Finding the share of Sn replaced by Ge that gives ScAuSn (half-Heusler) the wanted mean nearest-neighbour distance

In this exercise, the share of Sn replaced by Ge is varied until the mean nearest-neighbour distance of ScAuSn (half-Heusler) lies within 0.0050 Å of 2.7536 Å. The mean nearest-neighbour distance is calculated with r2SCAN in the unnamed plane-wave code. The settings that can be run are 0, 25, 50, 75 and 100 %, and nothing in between.

The search begins at 100 %, which gives 2.6997 Å. Since the starting setting was an extreme one and its result came out too low, the search can only move in one direction. Trying 75 % gives 2.7103 Å. The last step went the right way but not far enough, so the next run is at 25 %. It gives 2.7567 Å. Since this is within the tolerance, no further runs are needed. In total the search took three runs. If one interpolates between the runs, 2.7536 Å itself falls at about 28.3 %.